# Searching crystals that contain tin for a given shear modulus

Which of 8 crystals that contain tin has a shear modulus of 91.52 GPa, within 2.00 GPa? The shear modulus is calculated for one candidate at a time with MACE-MPA-0 in MACE. Previous calculations supply the formation energy for all candidates. They are listed below.

```
candidate           formation energy (eV/atom)
Li4GeSn3N4O4 (P1)                       -1.052
K3Ba2NaSn2O8 (P1)                       -1.884
BaAl2SnO6 (R3)                          -2.536
Ni3Sn (Cu3Au type)                      -0.184
HfSnO4 (Cmmm)                           -2.749
NaLaSn2O6 (Pmm2)                        -2.236
Ge7Sn2Pb3 (P3m1)                         0.166
CaCdPtSn (Amm2)                         -0.683
```

Among crystals that contain tin, a higher formation energy has in earlier results mostly gone together with a lower shear modulus. The search draws on this tendency.

Starting with Li4GeSn3N4O4, we obtain 40.58 GPa. The next candidate, HfSnO4, has a lower formation energy of -2.749 eV/atom, since the last result was too low. It gives 92.77 GPa. This value is close enough to the target of 91.52 GPa. The search among the crystals ends here.